## Search over biaxial strain in the (110) plane for a prescribed maximum zone-centre phonon frequency without LO shift of In2AsP (P-4m2)

We sought the biaxial strain in the (110) plane at which the maximum zone-centre phonon frequency without LO shift of In2AsP (P-4m2) reaches 300 cm⁻¹, within 1 cm⁻¹, using LDA calculations in SIESTA. Runs are available at -0.8, 0, +0.8 and +1.6 % and at no other settings.

The initial setting of 0 % results in 307 cm⁻¹. This is too high, and since a single run does not indicate which direction to take, a second run was performed at -0.8 %. It gives 311 cm⁻¹.

From the last two runs, a linear estimate puts the target at approximately +1.40 %. At +1.6 %, the closest available setting, the value is 300 cm⁻¹. The search therefore ends at +1.6 %, with 300 cm⁻¹, after three runs.